We determine, through calculations with PBE in VASP, the biaxial strain in the (001) plane at which the mean nearest-neighbour distance of ZrNiGe2 (Pmn2_1) equals 2.516 Å within 0.001 Å. Only the settings 0, +0.5, +1 and +1.5 % were available for the calculations, and any answer must be drawn from them.

We begin at 0 %, which yields 2.507 Å. The value so far was too low. Because stretching a crystal usually moves its atoms apart, the next run used +0.5 %, which gave 2.510 Å. From the last two runs, a linear estimate puts the target at roughly +1.50 %. At +1.5 %, the closest setting available, the result is 2.516 Å. This lies within the tolerance, so the search ends here.